# Biaxial strain in the (001) plane and the mean nearest-neighbour distance of Cr3Se4 (P-1)

This part of the data set records a search for the biaxial strain in the (001) plane that brings the mean nearest-neighbour distance of Cr3Se4 (P-1) to 2.4547 Å, to within 0.0020 Å, using calculations with PBEsol in the unnamed code. The settings available for runs are -1.5, 0, +1.5 and +3 %, and each run uses exactly one of them.

The initial run is made at 0 % and gives 2.4664 Å.
The value so far was too high, and since stretching a crystal usually moves its atoms apart, the search moved to -1.5 %, which gave 2.4560 Å.
As this lies within the tolerance of the target, the search ended at this point.